The goal is a band gap of 2.34 eV, to within 0.30 eV, among 8 crystals that contain fluorine. Candidates are calculated one after another with B3LYP in VASP. Before the property calculations, each structure was relaxed with r2SCAN. The table gives the known mean atomic mass of every candidate.

```
candidate  structure  mean atomic mass (u)
KGaF4          I-4m2                    31
AlTlF4        P4/mmm                    51
Ag5I4F        I4/mmm                   107
KAlF4          I-4m2                    24
Ag5Cl4F       I4/mmm                    70
Rb2KScF6       Fm-3m                    37
BaCdPF        P4/nmm                    75
TiSnF6         Fm-3m                    35
```

The mean atomic mass serves as a guide here, since earlier results for crystals that contain fluorine show that a higher mean atomic mass mostly comes with a smaller band gap.

The calculation for AlTlF4, the first candidate, yields 5.92 eV. The result is above the target. We move to a higher mean atomic mass and take BaCdPF (75 u), which gives 2.31 eV. The crystal fits the target 2.34 eV. The search is finished.